### A search over the pressure for a target change in volume per atom in BaTiS3 (P6_3/mmc)

The aim is a change in volume per atom of -10.4 % for BaTiS3 (P6_3/mmc), within 0.4 %, by changing the pressure. Each setting was calculated with PBE, using Quantum ESPRESSO 7.5. One thing to be aware of is that the setting cannot be varied freely. Runs are possible at 1.5, 3, 4.5 and 6 GPa and at no other values.

I started at 1.5 GPa, which gives -3.2 %. Starting at an extreme setting has a useful consequence here: the value was too high, so every remaining candidate lies on the same side. The next run used 3 GPa and returned -5.9 %.

Drawing a straight line through the last two results puts the target at roughly 5.5 GPa. The closest setting I could use is 6 GPa, and it gives -10.3 %. Since this is within the tolerance, the search is finished, with three runs in total.